**A target Debye temperature among crystals that contain nickel**

Suppose we want a crystal with a Debye temperature of 184.31 K, give or take 9.00 K, among 9 crystals that contain nickel. We calculate the Debye temperature of the candidates one by one with WC, using SIESTA. For each candidate, the mean nearest-neighbour distance is known from previous calculations. These values are collected here.

<table>
<tr><th>candidate</th><th>structure</th><th>mean nearest-neighbour distance (Å)</th></tr>
<tr><td>Ni3Pd</td><td>Cu3Au type</td><td>2.54</td></tr>
<tr><td>Ni3Ru</td><td>Cu3Au type</td><td>2.51</td></tr>
<tr><td>MgNi2Te3</td><td>P6_322</td><td>2.71</td></tr>
<tr><td>NiO</td><td>rock salt</td><td>2.07</td></tr>
<tr><td>CoNiAu2Sn4</td><td>C2/m</td><td>2.60</td></tr>
<tr><td>NiAu3</td><td>Cu3Au type</td><td>2.80</td></tr>
<tr><td>NiO</td><td>P4_2/mmc</td><td>1.86</td></tr>
<tr><td>Al2NiAg</td><td>R-3m</td><td>2.56</td></tr>
<tr><td>NiO</td><td>R-3m</td><td>2.07</td></tr>
</table>

For crystals that contain nickel, earlier results show that the mean nearest-neighbour distance and the Debye temperature mostly move in opposite directions, so that a larger mean nearest-neighbour distance goes with a lower Debye temperature. We used this trend to pick the next candidate. Our first choice is CoNiAu2Sn4, with a calculated Debye temperature of 250.75 K. That is too high. The next candidate should have a larger mean nearest-neighbour distance, so we choose NiAu3, with 2.80 Å, and obtain 186.07 K. So this is the crystal that was sought, and the search ends at this point.